For AgGaS2 (I-42d), the biaxial strain in the (100) plane is adjusted until the density comes to 4.660 g/cm³, within 0.004 g/cm³. The density is calculated with PET-MAD-S 1.6+D3(BJ) in UPET 0.3.1. Runs are available only at 0, +1.2, +2.4 and +3.6 %.

The first setting is 0 %. It gives 4.744 g/cm³. The last result was too high. The next setting was chosen on the side indicated by a known effect. That effect is that stretching a crystal usually lowers its density. With +2.4 %, the value is 4.683 g/cm³. A straight line through the last two runs reaches the target at about +3.3 %. The nearest available setting is +3.6 %. It gives 4.658 g/cm³. This value lies close enough to the target of 4.660 g/cm³. The search is complete.

All runs are listed below in the order they were made.

| strain (%) | density (g/cm³) |
|---|---|
| 0 | 4.744 |
| 2.4 | 4.683 |
| 3.6 | 4.658 |